This memo tracks a search on TiO2 (Pbcn). The biaxial strain in the (010) plane is varied until the in-plane stress is -2.861 GPa within 0.400 GPa. All runs use PBEsol in VASP. Results can be obtained only for -1, -0.5, +0.5 and +1 %.

We begin at +1 % and get 3.632 GPa.

The last result was too high. The next step follows because more stretching needs more tensile stress. It is +0.5 %, which gives 1.813 GPa.

The last two points, joined by a straight line, hit the target near -0.78 %. Next run: -1 %. Result: -3.617 GPa.

Bracket: -1 % to +0.5 %. Next setting inside the bracket: -0.5 %. Result: -1.797 GPa.

The search ends without a match. -1 % and -0.5 % are neighbours, and their results bracket -2.861 GPa. Both miss the tolerance. The closest is -1 % at -3.617 GPa. Linear interpolation puts the target near -0.79 %.